### Search for a target band gap among crystals that contain fluorine

Among 11 crystals that contain fluorine, a crystal with a band gap of 3.5 eV, within 0.2 eV, was sought by calculating the band gap of one candidate after another with PBE0 in the unnamed plane-wave code. The following table lists the candidates with their previously known mean atomic masses.

\begin{tabular}{lrr}
\hline
candidate & structure & mean atomic mass (u) \\
\hline
BaF2 & fluorite & 58.44 \\
HgF2 & fluorite & 79.53 \\
RbZnF3 & cubic perovskite & 41.57 \\
PbF2 & fluorite & 81.73 \\
BaBrF & P4/nmm & 78.74 \\
CsPbF3 & cubic perovskite & 79.42 \\
ZnF2 & rutile & 34.46 \\
GaF & CsCl type & 44.36 \\
TlF & Pbcm & 111.69 \\
SrF2 & fluorite & 41.87 \\
NaF & rock salt & 20.99 \\
\hline
\end{tabular}

Among crystals that contain fluorine, a higher mean atomic mass has in earlier results mostly gone with a smaller band gap, which served as a guide in choosing the next candidate.

The initial candidate, NaF, has a calculated band gap of 9.2 eV. Since the value exceeds the target, the next candidate is HgF2, whose mean atomic mass is higher at 79.53 u. Its result is 3.6 eV. This crystal is therefore the one that was sought, and the search ended there.